Our question is which of 11 crystals of space group R-3m has a density equal to 6.085 g/cm³, within a tolerance of 0.200 g/cm³. We answer it by calculating one candidate at a time, with r2SCAN+D3(BJ) in the unnamed plane-wave code. We already know the mean atomic mass of all candidates. It is listed below.

```
candidate  mean atomic mass (u)
Bi8Te9                   165.90
MgGa2Se4                  68.52
ZrSe2                     83.06
ZnGa2S4                   47.58
Zr3TiTe8                 111.86
CuScO2                    35.12
ZrS2                      51.78
GaInN2                    53.14
CuIr                     127.88
Sn3TeSe8                  92.96
CdBr2                     90.74
```

To choose among the candidates, we can draw on earlier results for crystals of space group R-3m. In these, crystals with a higher mean atomic mass mostly have a higher density.

We begin with ZrSe2. Its density comes out as 5.350 g/cm³.

The result falls short of the target. Following the rule of thumb, we move to a higher mean atomic mass and calculate CdBr2, whose mean atomic mass is 90.74 u. The result is 5.195 g/cm³.

Here the rule of thumb fails: the result for CdBr2 is further from the target. The mean atomic mass is a useful guide, but not a complete one. Since the value is too low, the next candidate should have a higher mean atomic mass. We take Zr3TiTe8 (111.86 u) and find 5.991 g/cm³.

Its value matches the target of 6.085 g/cm³ within the tolerance, so this crystal is the one we sought.